We search 11 crystals that contain cobalt for one whose formation energy equals -0.9296 eV/atom within 0.0400 eV/atom. Each candidate in turn gets a calculation with PBEsol in Quantum ESPRESSO. Each candidate comes with a known mean atomic mass, as listed below:

```
candidate             mean atomic mass (u)
TiCo6Ge6 (P6/mmm)                       64
CoNiRuGe6 (P3m1)                        73
Al4CoCuO8 (F-43m)                       26
Co2NiRh (P3m1)                          70
CoCu (WC type)                          61
Li4In2CoPd (R3m)                        53
ZnCoO2 (R-3m)                           39
CoNi4Si10 (C2/m)                        38
LaZrCoAu (Amm2)                        122
Al6Co2NiCuRh2 (Pmm2)                    51
CoPtSi (Pm)                             94
```

Earlier results for crystals that contain cobalt show that those with a higher mean atomic mass mostly have a higher formation energy, and this guides the choice of the next candidate. The first candidate, LaZrCoAu, gives -0.2739 eV/atom. Since the value is too high, we choose CoPtSi, with a lower mean atomic mass of 94 u. The calculation gives -0.5114 eV/atom. A lower mean atomic mass should bring the value down, so we try CoNiRuGe6 (73 u) and find -0.1659 eV/atom. Against the rule of thumb, CoNiRuGe6 takes us further from the target. The mean atomic mass does not decide the outcome alone. A lower mean atomic mass should bring the value down, so we try ZnCoO2 (39 u) and find -0.9547 eV/atom. This crystal is therefore the one the search looks for.